**Locating a prescribed band gap among crystals that contain nitrogen**

Task: among 17 crystals that contain nitrogen, find one with a band gap of 4.198 eV (tolerance 0.200 eV). Method: r2SCAN, in the unnamed plane-wave code, one candidate per run. All structures were first relaxed with PBE.

The mean atomic mass of each candidate is already known:

```
candidate    structure  mean atomic mass (u)
YIn2BN4         I4/mmm                    48
Sc3Ga2N5          C2/m                    34
ZrNb2Mo2N5        Imm2                    54
Si5GeN8            I-4                    23
AlGaIn5N7          R3m                    55
Sc7InN8           C2/m                    34
ZrTiN2O             Cc                    37
Al2Ga3In3N8         Cm                    45
AlGa5N6           P31m                    38
TiMoN2        P6_3/mmc                    43
HfSi5N8            I-4                    31
Ga6SbAs3PN          Cm                    67
HfSi5N8             Pm                    31
HgSiN2            P3m1                    64
YPd3I2N2            Cc                    86
W2MoN3              Cm                    84
Zr2MoN3           Immm                    53
```

Earlier results for crystals that contain nitrogen show that those with a higher mean atomic mass mostly have a smaller band gap. This guides the choice among the candidates. First candidate: Ga6SbAs3PN, with a band gap of 0.000 eV. Too low. Next candidate, lower in mean atomic mass: Si5GeN8 (23 u), with 4.094 eV. The result matches the target 4.198 eV, so this is the crystal looked for. The search stops after two runs.